The question is which of 13 crystals of space group Imm2 has a maximum zone-centre phonon frequency without LO shift of 407.5 cm⁻¹ within 10.0 cm⁻¹. To answer it, we calculate the maximum zone-centre phonon frequency without LO shift with PBEsol in GPAW, taking the candidates one by one. We already know the mean atomic mass of all the candidates, and it is given in the following table.

| candidate | mean atomic mass (u) |
|---|---|
| Cd3Te2Se | 111.9 |
| Al2GaSbAs2 | 65.9 |
| CdHg2Te2S | 133.5 |
| Al3SbAsP | 51.4 |
| Ga3Sb2As | 87.9 |
| CsTlP2S6 | 59.2 |
| Si4GeSn | 50.6 |
| In3Sb2P | 103.2 |
| Al3Sb2As | 66.6 |
| GaIn2Sb3 | 110.8 |
| In3Sb2As | 110.5 |
| TaNbAs2 | 105.9 |
| Li2SiTe3 | 70.8 |

Among crystals of space group Imm2, a higher mean atomic mass has mostly gone together with a lower maximum zone-centre phonon frequency without LO shift in earlier results. We use this trend to decide which candidate to try next.

Our first choice is Li2SiTe3, for which we obtain 396.2 cm⁻¹. To raise the result, a candidate with a lower mean atomic mass is selected: Al3Sb2As (66.6 u), giving 342.9 cm⁻¹. The rule of thumb fails for Al3Sb2As, whose result lies further from the target, and this reminds us that the mean atomic mass is not the only influence. We carry on with the search. Since the value is too low, the search turns to a lower mean atomic mass, choosing Al3SbAsP (51.4 u). It gives 401.1 cm⁻¹. Since this is within the tolerance of the target, this crystal is the one we were looking for.